Below, 12 crystals of space group I4_1/amd are examined one at a time until one has a volume per atom within 0.50 Å³ of 21.44 Å³. Each volume per atom is calculated with LDA in SIESTA 5.4.2. Before the search, we already know the mean atomic mass of each candidate, as listed below.

| candidate | mean atomic mass (u) |
|---|---|
| BiO2 | 80.33 |
| ZrO2 | 41.07 |
| CaSi2 | 32.08 |
| HfGeO4 | 52.52 |
| Si2Ge | 42.93 |
| BSbO4 | 32.76 |
| TiO2 | 26.62 |
| ScPO4 | 23.32 |
| Sn | 118.71 |
| HfO2 | 70.16 |
| ScAlN2 | 24.99 |
| InAgSe2 | 95.16 |

Among crystals of space group I4_1/amd, a higher mean atomic mass has mostly gone with a larger volume per atom in earlier results. We use this to pick the next candidate.

1. The search begins with HfGeO4, and the result is 11.32 Å³.
2. The value lies below the target. The next candidate, Sn, has a higher mean atomic mass of 118.71 u and yields 26.66 Å³.
3. Drawing a straight line through the last two results, we expect the target near a mean atomic mass of 96.19 u. InAgSe2, with 95.16 u, is the nearest remaining candidate and gives 21.48 Å³.

That is within tolerance: InAgSe2 gives 21.48 Å³. The search is finished after three runs.